Selecting a crystal with a set maximum zone-centre phonon frequency without LO shift from crystals that contain chromium

Task: find which of 11 crystals that contain chromium has a maximum zone-centre phonon frequency without LO shift of 270.1 cm⁻¹, within 20.0 cm⁻¹. The maximum zone-centre phonon frequency without LO shift is calculated for one candidate at a time with PET-OMat-S in UPET.

Known mean atomic mass for all candidates:

```
candidate   structure  mean atomic mass (u)
HfCrCN           P3m1                    64
NaCr2AgF8        Immm                    32
Hf2Nb2CrN5     I4/mmm                    66
CrInCuRu         P4mm                    83
Ta2CrMoP4          Pm                    79
Li2Cr3SO8        R-3m                    24
Cr4Sn2CN        P-3m1                    59
TaCrSe4          Cmmm                    91
Cr3Fe3Sn2       P-6m2                    70
TiCrAlC        P6_3mc                    35
NbCrC            P2/m                    52
```

For crystals that contain chromium, the maximum zone-centre phonon frequency without LO shift is mostly lower where the mean atomic mass is higher, according to earlier results. The next candidate is chosen on this basis.

First, Hf2Nb2CrN5 is calculated. Its maximum zone-centre phonon frequency without LO shift is 573.4 cm⁻¹. Too high. A candidate with a higher mean atomic mass is next, TaCrSe4 (91 u), which gives 263.9 cm⁻¹. With this crystal the target 270.1 cm⁻¹ is met, and the search ends after two runs.